Among 10 crystals that contain bismuth, one with a minimum direct gap of 0.6 eV to within 0.1 eV is sought. Candidates are calculated one after another, using LDA in ABINIT 10.8.3. The candidates and their mean nearest-neighbour distance, known from earlier calculations, are as follows.

```
candidate,structure,mean nearest-neighbour distance (Å)
ZrCoBi,half-Heusler,2.6376
CaMg2Bi2,P-3m1,2.9503
BiPO4,I4_1/a,1.6847
BiAsO4,I4_1/a,1.8147
BiVO4,I4_1/a,1.8277
AlBiO3,R3c,1.9597
YNiBi,half-Heusler,2.7402
TaRuBi,half-Heusler,2.6806
Sr2CaBi2,P-3m1,3.2836
NbFeBi,half-Heusler,2.5834
```

Earlier results show that for crystals that contain bismuth the minimum direct gap is mostly smaller when the mean nearest-neighbour distance is larger. The choice of candidates follows this trend.

Starting with BiPO4, the calculated minimum direct gap is 3.8 eV. With the value too high, the next choice is CaMg2Bi2, whose mean nearest-neighbour distance of 2.9503 Å is larger. The calculation gives 0.6 eV. This meets the target within the tolerance, and the crystal sought is thus identified.